I searched 8 crystals of space group P-6m2 that contain palladium for an elastic constant C12 of 131 GPa, with a tolerance of 7 GPa, calculating one candidate at a time with SevenNet-0 in SevenNet. From earlier calculations I already had the formation energy of each candidate:

```
candidate   formation energy (eV/atom)
Pd4SiGe                        -0.5061
TiPdRu2Si2                     -0.5022
Co3Pd                           0.0619
CoNiPd2                         0.0921
CoNi2Pd                         0.0703
CoPdRu2Si2                     -0.3571
Ta3Pd8Si                       -0.3801
Fe2CoPd                        -0.0055
```

For crystals of space group P-6m2 that contain palladium, earlier results show that those with a higher formation energy mostly have a lower elastic constant C12, so I used that to guide the choice.

The first candidate is TiPdRu2Si2, and its elastic constant C12 comes out as 325 GPa. With the value too high, the next candidate is CoNiPd2, with a higher formation energy (0.0921 eV/atom). It yields 126 GPa. So this crystal is the answer, after two runs.